**Finding the pressure that gives AlInSe3 (R-3c) the wanted change in volume per atom**

The task is to find out at which pressure the change in volume per atom of AlInSe3 (R-3c) equals −3.38 %, within 0.40 %, using calculations with PBE in VASP. One practical point before we go on: calculations can be done only at 2, 4, 6 and 8 GPa.

The calculation at 6 GPa comes first and gives −8.53 %. That is too low, and one run alone does not tell us which way to go, so we make a second run at 2 GPa. It gives −3.31 %. This falls within the tolerance, so the search is finished. Interpolating between the runs, the value would be exactly −3.38 % at about 2.05 GPa.